Finding the pressure that gives KLaHf2O6 (P4/mmm) a chosen lattice parameter a

At what pressure does the lattice parameter a of KLaHf2O6 (P4/mmm) reach 4.0860 Å, within 0.0020 Å? We answer this with calculations using MACE-MPA-0+D3(BJ) in MACE. Only the following settings are available for runs: 0, 1.5, 3 and 6 GPa.

The first run, at 1.5 GPa, gives 4.0746 Å.
Our current result is too low. We know that pressure usually shortens the lattice parameters, and this tells us to move to 0 GPa. There the value is 4.0868 Å.
We have reached the target of 4.0860 Å within the tolerance, which ends the search.
An interpolation between the runs places the exact value of 4.0860 Å at about 0.10 GPa.